This search looked for the strain along [001] under uniaxial stress that gave KLiTe (P4/nmm) a band gap of 2.611 eV, within 0.006 eV. The band gap was calculated with LDA, using VASP 6.6.1. Runs were possible only at the settings -1, 0, +1 and +2 %, so the calculations were limited to these values.

I started at 0 %, which gave 2.574 eV. The value was below the target. Since one run could not show the direction, a second run was made at +2 %, which gave 2.489 eV. The last two runs, joined by a straight line, pointed to about −0.9 %. Since the nearest available setting was −1 %, the run was made there. It gave 2.613 eV. This met the target of 2.611 eV within the tolerance, so the search was complete.